We seek the strain along [111] under uniaxial stress at which the volume per atom of AlNi3 (Cu3Au type) reaches 11.133 Å³ within 0.010 Å³, using calculations with PET-OMat-S in UPET. Calculations are available only at -1.6, -0.8, 0, +0.8 and +1.6 %.

We start at +0.8 %, which gives 11.281 Å³. The result is too high. It is known that stretching a crystal usually gives it more volume, which points to 0 %. The run at 0 % gives 11.230 Å³. A straight line through the last two runs reaches the target at about -1.52 %. The nearest available setting, -1.6 %, gives 11.135 Å³. This is within tolerance of the target, and the search ends.

For reference, the complete sequence of runs is tabulated below.

```
strain (%)  volume per atom (Å³)
0.8                       11.281
0                         11.230
-1.6                      11.135
```